Which of 10 crystals of space group R32 has a band gap of 5.152 eV, within 0.200 eV? We calculate the band gap one candidate at a time with LAK in VASP 6.6.1. Structural relaxation was done in a separate step with PBEsol, ahead of these calculations. For every candidate, the mean atomic mass is already known and listed here.

| candidate | mean atomic mass (u) |
|---|---|
| Ta3Nb3Pb2 | 154.5 |
| SrZrAl2O6 | 32.9 |
| Zr3Ta2Al | 110.4 |
| Ta3Nb3Sn2 | 132.4 |
| YAlO3 | 32.8 |
| YAlSe3 | 70.6 |
| BaAl2SnO6 | 40.6 |
| YAlS3 | 42.4 |
| SrSc2SnO6 | 39.2 |
| Zr3CN | 59.9 |

We let earlier results for crystals of space group R32 guide the choice. In those, the ones with a higher mean atomic mass mostly have a smaller band gap. For Zr3Ta2Al, the first candidate, we obtain 0.000 eV. We need to go up, so we try a lower mean atomic mass: YAlO3 at 32.8 u, which gives 5.109 eV. That matches the target of 5.152 eV, so this is the crystal we were looking for, found after two runs.